The question is which strain along [010] under uniaxial stress brings the mean nearest-neighbour distance of Ba4Ti3O10 (Cmce) to 2.141 Å, with a tolerance of 0.001 Å. It is answered with PBEsol calculations in Quantum ESPRESSO. Results can be obtained for -2.25, -1.5, -0.75 and 0 %, and for no setting in between or beyond.

Starting at 0 %, the result is 2.135 Å.

Starting from an extreme setting gave a value that is too low. That leaves settings on one side only, and the next run, with −1.5 %, gives 2.141 Å. The result lies close enough to the target of 2.141 Å, so no further run is needed.